# Finding a crystal with a wanted band gap among crystals that contain caesium

In this example, the question is which of 8 crystals that contain caesium has a band gap of 2.349 eV, within 0.100 eV. We calculate the band gap for one candidate at a time, using HSE03 in VASP. The structures used here were relaxed beforehand with a different method, PBE.

Before starting, here is the mean atomic mass of each candidate, which is already known.

| candidate | mean atomic mass (u) |
|---|---|
| CsPbCl3 (cubic perovskite) | 89 |
| Cs2GePbI6 (P4/mmm) | 131 |
| Cs3HBr2 (P-6m2) | 93 |
| Cs2LaAgCl6 (Fm-3m) | 73 |
| CsPbBrCl2 (P4/mmm) | 98 |
| CsPbBr2Cl (P4/mmm) | 107 |
| Cs3Br2Cl (P-6m2) | 99 |
| Cs2GePbBr6 (P4/mmm) | 103 |

Earlier results for crystals that contain caesium show that those with a higher mean atomic mass mostly have a smaller band gap. We can use this to guide the choice.

First on the list is Cs2LaAgCl6, which gives a band gap of 4.939 eV.

The value lies above the target. A crystal with a higher mean atomic mass is therefore next: Cs2GePbBr6, whose mean atomic mass is 103 u. It gives 1.547 eV.

Using a straight line through the two latest results, the estimate is a mean atomic mass of about 96 u. Of the candidates left, CsPbBrCl2 (98 u) is closest, and its result is 2.371 eV.

This crystal matches the target, which ends the search after three runs.